## Crystals that contain indium: search by effective electron mass

The task is to find, among 11 crystals that contain indium, one with an effective electron mass within 0.020 mₑ of 0.094 mₑ. Each candidate requires a separate GLLB-SC calculation in GPAW. Structures: relaxed with PBEsol prior to these calculations. Earlier calculations give the following values of minimum direct gap for the candidates.

```
candidate   structure  minimum direct gap (eV)
Cs2NaInCl6      Fm-3m                    5.942
GaIn2N3         P-3m1                    1.236
AlInO3             R3                    4.861
YGa4InN6         P3m1                    1.683
Al3InN4          P3m1                    2.652
AlInAs2         I-42d                    1.664
ScInN2           P3m1                    2.661
Al3InP4            Pm                    2.875
Sc2GaInO6          R3                    6.501
LiInPI            R3m                    1.896
AlInS3            R3c                    3.404
```

The choice is guided by earlier results for crystals that contain indium, in which a larger minimum direct gap was mostly accompanied by a larger effective electron mass. The first run, on LiInPI, yields 0.417 mₑ. Too high. Next: GaIn2N3, with a smaller minimum direct gap (1.236 eV). Result: 0.108 mₑ. GaIn2N3 meets the target with 0.108 mₑ.